### Locating the biaxial strain in the (100) plane at which SnO2 (rutile) attains a given minimum direct gap

For SnO2 (rutile), the question is which biaxial strain in the (100) plane brings the minimum direct gap to 2.27 eV, within 0.03 eV. This is answered by calculations with r2SCAN in the unnamed plane-wave code. Runs are limited to -3.6, -2.4, -1.2 and 0 %, and no intermediate settings are available.

At 0 %, the starting point, the result is 1.77 eV. A value that is too low at the outermost setting leaves only one direction for the search. The next run therefore used -2.4 %, and the value obtained was 2.09 eV. A straight line through the last two runs reaches the target at about -3.8 %. The nearest available setting is -3.6 %, which gives 2.29 eV. The deviation from the target is now within the tolerance. In all, three runs were made.

The table below gives the complete set of runs described here, in chronological order.

```
strain (%)  minimum direct gap (eV)
0                              1.77
-2.4                           2.09
-3.6                           2.29
```